Which of 8 crystals with the half-Heusler structure has a density of 7.1 g/cm³, within 0.1 g/cm³? Runs with r2SCAN in GPAW 26.7.0 test one candidate at a time.

Each candidate's mean atomic mass is already available:

\begin{tabular}{lr}
\hline
candidate & mean atomic mass (u) \\
\hline
ScPdSb & 91.0 \\
TiCoBi & 105.3 \\
HfCoBi & 148.8 \\
CsNaSe & 78.3 \\
ZrCoBi & 119.7 \\
HfCoSi & 88.5 \\
InIrP & 112.7 \\
ZrPtGe & 119.6 \\
\hline
\end{tabular}

The choice uses a trend seen before in crystals with the half-Heusler structure. Crystals of this kind with a higher mean atomic mass mostly have a higher density.

1. Run 1 is for ZrCoBi. It gives 10.1 g/cm³.
2. The result is too high. Next is a crystal with a lower mean atomic mass: ScPdSb, with 91.0 u. It gives 7.1 g/cm³.

This is the crystal we were looking for. No further candidate is needed.